For WSnO4 (P4/mmm), the biaxial strain in the (110) plane is sought at which the volume per atom equals 11.1 Å³ within a tolerance of 0.1 Å³. The volume per atom is calculated with PBE using CP2K 2026.2. Calculations are available only at -2.4, -1.2, 0, +1.2 and +2.4 %.

Starting at -1.2 %, the calculation gives 10.7 Å³. So far the result is too low. It is known that stretching a crystal usually gives it more volume. The search therefore moves to +1.2 %, and the result there is 11.2 Å³. The run at +1.2 %, giving 11.2 Å³, satisfies the target. The search is complete after two runs. If interpolated between the runs, a value of exactly 11.1 Å³ is obtained at approximately +0.72 %.